The task is to pick out, from 10 crystals that contain oxygen, a crystal whose volume per atom is 13.673 Å³ within 0.200 Å³. Each candidate is calculated in turn with PET-OMat-S+D3(BJ), using UPET 0.3.1.

For every candidate the mean atomic mass is already available, as shown in the following table.

```
candidate,mean atomic mass (u)
CdSnO2 (P4/nmm),65.78
LaTaO4 (P2/c),63.98
CaMg2HgO4 (R3m),44.16
AlInSn2O6 (R3),47.52
H15C14SO (P-1),7.46
Nb2O5 (C2/c),37.97
Li3CuO3 (P4_2/mnm),18.91
LaYV2O8 (I-4m2),38.14
Li2TiO3 (C2/c),18.29
AlGaO3 (R-3),28.94
```

What helps here is that, for crystals that contain oxygen, earlier results show a higher mean atomic mass mostly going with a larger volume per atom. I picked candidates on that basis.

1. Starting with Nb2O5, the result was 12.372 Å³.
2. Since the result is below the target, I moved to a higher mean atomic mass and took AlInSn2O6 (47.52 u), which gave 12.504 Å³.
3. The result lies below the target. The next candidate was LaTaO4, with a higher mean atomic mass of 63.98 u, and it gave 13.766 Å³.

That matches the target of 13.673 Å³ within the tolerance, so this is the crystal I was looking for. It took three runs to find it.